This search looked for a crystal among 12 films with (100) faces with an ionisation energy of 5.351 eV, within 0.100 eV. The ionisation energy was computed one candidate at a time, with PBEsol in Quantum ESPRESSO 7.5.

The following table gives the band gap of the candidates, which had been calculated earlier.

```
candidate          crystal structure                    film  band gap (eV)
Al3In2As5(100)                 I-4m2                   4.1 Å          1.559
Ba2Mn2Se2OF2(100)             I4/mmm                   4.2 Å          0.510
Al3Ga2As4P(100)                I-4m2                   4.0 Å          1.682
SiGeO4(100)                     P2_1                   4.3 Å          4.266
YTaO4(100)                      P2_1                   5.1 Å          2.998
Ga3In2As4P(100)                I-4m2                   4.1 Å          1.210
SiO2(100)                   P4_12_12                   5.0 Å          5.756
HfTiO4(100)                     C2/m                  10.0 Å          2.031
BaCaH2Cl2(100)                     –  9 Å, Ca at the surface          3.768
Si9C(100)                       Imm2                   3.7 Å          0.744
BaSrZrTiO6(100)                  I-4                  11.4 Å          2.869
Ga2In3P5(100)                  I-4m2                   6.0 Å          0.308
```

Since earlier results for films with (100) faces mostly paired a larger band gap with a higher ionisation energy, this was used to decide which candidate to try. The first candidate was Al3Ga2As4P(100), with a calculated ionisation energy of 5.483 eV. This was too high, so a crystal with a smaller band gap was chosen next: Al3In2As5(100), whose band gap was 1.559 eV. It gave 5.309 eV. The result was within the tolerance, so this crystal was the one looked for.